**Finding a target maximum zone-centre phonon frequency without LO shift among crystals that contain scandium**

The runs below search 10 crystals that contain scandium for one whose maximum zone-centre phonon frequency without LO shift is 226.7 cm⁻¹, allowing 10.0 cm⁻¹ either way. Each run covers one candidate and uses SevenNet-l3i5 in SevenNet 0.13.0.

Earlier calculations give the volume per atom for every candidate, as shown in the following table.

```
candidate           volume per atom (Å³)
KScIrO4 (I4mm)                    13.038
Sc4ZnCdO8 (F-43m)                 12.840
ScN (P6_3/mmc)                    13.605
Sc2AlIn3N6 (Pm)                   11.892
La2ScGaO6 (P4/mmm)                12.750
CsScTeSe (Pmm2)                   45.096
ScInO3 (R32)                      12.627
Sc3Hf2N3O4 (Immm)                 13.168
ScAl2GaO6 (R3)                     9.738
LaY2ScO6 (P3m1)                   13.903
```

Among crystals that contain scandium, earlier results suggest that the maximum zone-centre phonon frequency without LO shift mostly falls as the volume per atom rises. The search uses this to choose the next candidate.

The first candidate is Sc3Hf2N3O4, and its maximum zone-centre phonon frequency without LO shift comes out as 859.0 cm⁻¹. The last result is too high, so a crystal with a larger volume per atom is next: CsScTeSe, whose volume per atom is 45.096 Å³. It gives 228.4 cm⁻¹. The search stops here, since this crystal is the one that was looked for.